## Adjusting the biaxial strain in the (0001) plane to reach a target band gap in SiP2O7 (P6_3/m)

In this example, the biaxial strain in the (0001) plane is sought at which the band gap of SiP2O7 (P6_3/m) reaches 8.01 eV, within 0.02 eV. The question is answered by calculations with HSE06@PBE in GPAW. A different method, PBEsol, had been used to relax the crystal structures before these calculations were made. The choice of settings is limited, since a run can be set up only at -2, -1, 0, +1 and +2 %.

To begin with, a calculation is made at 0 %. It gives 8.13 eV.

This value is too high. From a single run it cannot be told in which direction to go, so a second run is made at +2 %. It gives 7.95 eV.

By a linear estimate through the last two points, about +1.3 % would be needed. The run is therefore made at +1 %, the nearest available setting, and gives 8.04 eV.

Settings +1 % and +2 % are neighbours, and their results enclose the target, 8.01 eV. Neither of them is close enough, so the search ends without a match. The best result, 8.04 eV, is given by +1 %. By linear interpolation, the target would be reached at about +1.3 %.